Search for the thickness of a film with (101) faces that gives ZrGeSb (P4/nmm) a target density of states near the Fermi level

The search concerns ZrGeSb (P4/nmm): which thickness of a film with (101) faces gives a density of states near the Fermi level of 0.445 states/eV per atom, within 0.020 states/eV per atom? It is carried out with PBEsol in VASP 6.6.1. Runs can be performed at the following settings only: 3.5, 6.9, 10.4 and 13.8 Å.

The search begins at 3.5 Å, which gives 0.778 states/eV per atom.

An extreme setting was used first and produced a result above the target. Only one side of the range is left to search. 6.9 Å gave 0.437 states/eV per atom. With this, the target of 0.445 states/eV per atom is matched within the tolerance. The search ends here.